**Matching a wanted mean nearest-neighbour distance within a set of crystals that contain sodium**

Among 12 crystals that contain sodium, we look for one whose mean nearest-neighbour distance is 2.123 Å, to within 0.040 Å. Each candidate is calculated separately with PBEsol, using GPAW. Each candidate comes with a known mean atomic mass, listed here.

```
candidate     structure  mean atomic mass (u)
K3Na3Li6As4          Cm                    33
Na3CoF6           Fm-3m                    24
NaAlPb           P4/nmm                    86
Na2SbPN4            I-4                    32
CsNaF2             R-3m                    48
NaAgCl2          P4/mmm                    50
NaLuS2             R-3m                    66
NaLaSi4            Pmmm                    46
Na4PbO3              Cc                    43
KNaMn2Fe2As4       Cmm2                    58
NaLaZr2O6         I-42m                    44
RbNa2BiI6         Fm-3m                   110
```

Earlier results for crystals that contain sodium show that those with a higher mean atomic mass mostly have a larger mean nearest-neighbour distance. We use this to guide the choice of candidates.

For NaAlPb, the first crystal we calculate, the mean nearest-neighbour distance is 3.019 Å. The result is above the target. We therefore choose a candidate with a lower mean atomic mass, namely K3Na3Li6As4 at 33 u, and obtain 2.735 Å. Since the value is too high, the next candidate should have a lower mean atomic mass. We take Na3CoF6, with 24 u, which gives 2.125 Å. The result lies within the tolerance, which makes this the crystal sought. No further candidates need to be checked.